For TaPtTe5 (Cmcm), we want to find the biaxial strain in the (010) plane at which the volume per atom comes to 27.5 Å³, within 0.1 Å³. We answer this with calculations using rev-vdW-DF2 in VASP. To answer this, we work with a short list of settings: -3, -1.5, 0, +1.5 and +3 %. No other settings can be used for the runs.

To start, we run the calculation at 0 %. It gives 28.0 Å³. Let us use what we know from physics. The current value is too high, and stretching a crystal usually gives it more volume. That points us toward −1.5 %, and the calculation gives 27.5 Å³. Because this is within the tolerance, the search is finished after two runs.